To find the biaxial strain in the (001) plane at which Hf2Au (I4/mmm) attains a density of 15.301 g/cm³, within 0.020 g/cm³, we performed a series of PBEsol calculations with the unnamed code. Since runs are possible only at -1.5, -0.75, 0, +0.75 and +1.5 %, the answer is restricted to these values.

The first calculation, at 0 %, gives 15.460 g/cm³. It is known that stretching a crystal usually lowers its density. As the current result was too high, this pointed to +1.5 % as the next setting, and the run there gave 15.310 g/cm³. The result is thus within the tolerance, and the search concluded after two runs in total.